For CaSnO3 (R3m), we look for the pressure that brings the lattice parameter c to 6.929 Å, allowing a deviation of 0.020 Å, and we do so by running PBEsol calculations in VASP. In answering this, we are restricted to the settings at which a run can be made, namely 0, 4, 8 and 16 GPa.

Our first run is made at 0 GPa and returns 7.136 Å. So far the result is too high. Physics tells us that pressure usually shortens the lattice parameters, and following that hint we move to 8 GPa, where the value comes out at 6.987 Å. We are moving in the right direction but have not gone far enough. Continuing to 16 GPa, we obtain 6.869 Å. The search ends without a setting that hits the target. The results for the neighbouring settings 8 GPa and 16 GPa bracket 6.929 Å, but neither lies within the tolerance. Interpolating linearly between them, the target would be reached at about 11.9 GPa, while the closest actual result is that of 8 GPa, 6.987 Å.